## Finding a crystal with a given band gap among crystals that contain germanium

Goal: one of 13 crystals that contain germanium with a band gap of 4.7 eV, within 0.2 eV. Candidates are calculated singly with HSE06 in the unnamed plane-wave code. I took the structures from an earlier relaxation with PBEsol. I start from the known mean atomic mass of the candidates, listed here.

```
candidate    structure  mean atomic mass (u)
GeO2            rutile                  34.9
TiGeO3            P4mm                  33.7
Li2WGeO6          P4/m                  36.6
Si2Ge3SnN8          Pm                  36.1
Si2GeSnO8         Imm2                  31.3
InGeBiSe4        I-4m2                 101.8
MnCoGe        P6_3/mmc                  62.2
MnPtGe        P6_3/mmc                 107.5
SiGeO4           P-3m1                  27.5
Ti2GeSnO8         Pmmm                  34.6
Cs2GePbI6        Fm-3m                 130.7
Si2Ge             P3m1                  42.9
Cs4ZrGeCl12       R-3m                  62.3
```

For crystals that contain germanium, earlier results link a higher mean atomic mass to a lower value of band gap in most cases. I pick candidates with this in mind.

First I calculate TiGeO3 and get 2.7 eV. The result is below the target. Next is SiGeO4, with a lower mean atomic mass of 27.5 u, which gives 5.8 eV. From the last two results, a linear estimate puts the target at a mean atomic mass of about 29.7 u. Among the remaining crystals, Si2GeSnO8 is closest with 31.3 u. It gives 4.6 eV. This crystal meets the target, and I end the search.